Calculations with revPBE+D3(BJ) in GPAW are used to find the biaxial strain in the (0001) plane at which Sb2TeSeS (R3m) has a band gap of 0.45 eV, within 0.01 eV. Before these calculations, the structures were relaxed with PBE+D3(BJ). The available settings are limited to -0.75, 0, +0.75 and +1.5 %.

The first run, at +1.5 %, gives 0.38 eV. The first run was made at one end of the available settings, and its value was too low. Only settings on one side remain, so 0 % was run next. It gave 0.54 eV. The last two runs, joined by a straight line, point to about +0.84 %. The nearest setting that can be used is +0.75 %, where 0.45 eV is found. The target of 0.45 eV is thereby met within the tolerance. No further runs are needed.